For HfTa4NbC6 (P3m1), we look for the strain along [11-20] under uniaxial stress at which the volume per atom equals 11.489 Å³ within 0.010 Å³. Each run uses PET-OMat-S in UPET 0.3.1. The calculations cover only the settings -2.4, -1.2, 0, +1.2 and +2.4 %.

At 0 %, the starting point, the calculation yields 11.449 Å³. So far the value is too low. Given that stretching a crystal usually gives it more volume, the search turns to +2.4 %, where the calculation yields 11.582 Å³.

Drawing a straight line through the last two results, we expect the target at about +0.7 %. The nearest setting we can use is +1.2 %, which yields 11.515 Å³. Between the neighbouring settings 0 % and +1.2 % the result passes the target of 11.489 Å³, but neither of them lands within the tolerance. The nearest result belongs to +1.2 % and equals 11.515 Å³. A straight line through both results meets the target at roughly +0.7 %.